## Pressure required for a target lattice parameter b in Ti2NbVO8 (Cmm2)

At which pressure does the lattice parameter b of Ti2NbVO8 (Cmm2) come to 6.48 Å, within 0.01 Å? Calculations with PBEsol in VASP 6.6.1 are used to answer this. The available settings are limited to 0, 3, 6 and 12 GPa.

At 3 GPa, the first calculation gives 6.53 Å. The last result is too high. Given that pressure usually shortens the lattice parameters, the search moves to 6 GPa. This setting yields 6.50 Å. The previous step did not go far enough, so 12 GPa is tried next, with the result 6.44 Å. No setting meets the target. 6 GPa and 12 GPa are neighbouring settings whose results bracket 6.48 Å, but neither lies within the tolerance. The closer one is 6 GPa, with 6.50 Å. A straight line between the two results reaches 6.48 Å at about 8.0 GPa.

For reference, all runs are tabulated below in the order of execution.

| pressure (GPa) | b (Å) |
|---|---|
| 3 | 6.53 |
| 6 | 6.50 |
| 12 | 6.44 |